Target: a mean nearest-neighbour distance of 2.155 Å, give or take 0.030 Å. Candidates: 11 crystals of four elements. Method: MACE-MPA-0 in MACE 0.3.16, one crystal per run. The mean atomic mass of every candidate is already known:

```
candidate	mean atomic mass (u)
MgSc2ZrO6 (P2_1/c)	30.14
TaSi2BiO8 (I-4m2)	47.84
SrCaRu2O6 (Amm2)	42.58
ScTaPb2O6 (I4/m)	73.63
ScTaV2Re2 (Imm2)	116.70
ZnInSiN3 (Cc)	41.72
Sn6As3I2Cl (C2/m)	102.19
Al5SbAsP3 (P1)	42.45
TaNb2SbO10 (Pm)	46.32
ZnCu2GeTe4 (I-4)	96.94
NiRuSiGe (P4mm)	65.12
```

Among crystals of four elements, a higher mean atomic mass has mostly gone with a larger mean nearest-neighbour distance in earlier results, so the search uses that. Starting with ScTaV2Re2, we get a mean nearest-neighbour distance of 2.704 Å. The result is above the target, so we move to a lower mean atomic mass. ScTaPb2O6 has 73.63 u and gives 2.155 Å. This is the crystal that was sought, with a value matching 2.155 Å.